Using PBEsol in Quantum ESPRESSO 7.5, the biaxial strain in the (0001) plane was adjusted from run to run to bring the density of TiPdGe (P-62m) to 8.44 g/cm³, within 0.01 g/cm³. The available settings are limited to -3, -2, -1 and 0 %.

The first run, at 0 %, gives 8.24 g/cm³. It is known that stretching a crystal usually lowers its density. As the value at this point was too low, -2 % was chosen next and returned 8.36 g/cm³. On a straight-line estimate the target falls at about -3.3 %, so the next run is at the nearest setting, -3 %. It gives 8.44 g/cm³. That lies close enough to 8.44 g/cm³, and the search stops after three runs.